### Search for a target elastic constant C44 among crystals of space group P3m1 that contain oxygen

This section identifies which of 11 crystals of space group P3m1 that contain oxygen has an elastic constant C44 of 52.1 GPa, within 0.9 GPa. The elastic constant C44 is calculated for one candidate at a time with rigid-ion Morse in LAMMPS.

From earlier calculations, the candidates have the following values of mean nearest-neighbour distance.

\begin{tabular}{lr}
\hline
candidate & mean nearest-neighbour distance (Å) \\
\hline
Zn4SiGeO8 & 1.767 \\
Mg5CoO6 & 1.985 \\
Zn5NiO6 & 1.964 \\
MgZn5O6 & 1.965 \\
ZnCoO2 & 1.969 \\
Mg4SiSnO8 & 1.830 \\
MnZn5O6 & 1.970 \\
Mg4Zn3NiO8 & 1.972 \\
Mg4TiSiO8 & 1.796 \\
MgCo7O8 & 1.981 \\
Mg4SiGeO8 & 1.779 \\
\hline
\end{tabular}

Earlier results for crystals of space group P3m1 that contain oxygen show that those with a larger mean nearest-neighbour distance mostly have a lower elastic constant C44. This trend guides the choice of candidates.

The first candidate is MgCo7O8, with an elastic constant C44 of 40.0 GPa.

This is too low, so a crystal with a smaller mean nearest-neighbour distance is taken next: Mg4SiSnO8, whose mean nearest-neighbour distance is 1.830 Å. It gives 20.9 GPa.

The result for Mg4SiSnO8 moved away from the target, contrary to the rule of thumb, so the mean nearest-neighbour distance does not determine the outcome alone. The search continues. A result below the target calls for a crystal with a smaller mean nearest-neighbour distance. The next candidate, Zn4SiGeO8 (1.767 Å), gives 58.1 GPa.

Joining the two latest results by a straight line gives a mean nearest-neighbour distance of roughly 1.777 Å for the target. Among those left, Mg4SiGeO8 (1.779 Å) is nearest, and its result is 59.4 GPa.

Contrary to the guide, the result for Mg4SiGeO8 lies further from the target. The mean nearest-neighbour distance alone does not decide the outcome, so the search proceeds. As the result exceeds the target, the next candidate has a larger mean nearest-neighbour distance. This is Mg4TiSiO8, at 1.796 Å, which gives 52.5 GPa.

The result matches the target of 52.1 GPa within the tolerance, so this is the crystal that was looked for.